We run GPAW with PBEsol at several values of the biaxial strain in the (11-20) plane until the volume per atom of BaSrO2 (R-3m) lies within 0.04 Å³ of 18.65 Å³. Runs are possible only at -3.6, -2.4, -1.2 and 0 %, and the search therefore stays within this set.

We begin with a run at 0 %. It gives 18.90 Å³. The current value is too high. Since stretching a crystal usually gives it more volume, the search moves to -1.2 %, which gives 18.62 Å³. With 18.62 Å³ at -1.2 %, we reach the target of 18.65 Å³. We stop after two runs. Between the runs, linear interpolation puts the exact value of 18.65 Å³ near -1.07 %.